This section looks for the biaxial strain in the (001) plane that gives Ga3AlN4 (P-43m) a band gap of 2.61 eV, within 0.02 eV. All runs use r2SCAN+D3(BJ) in GPAW. Calculations are available only at -2, -1, 0, +1 and +2 %.

The starting point is +1 %. There the value is 2.74 eV. The value so far is above the target. The direction of change is not yet known. A second run at +2 % gives 2.62 eV. This value is close enough to the target. The search is complete.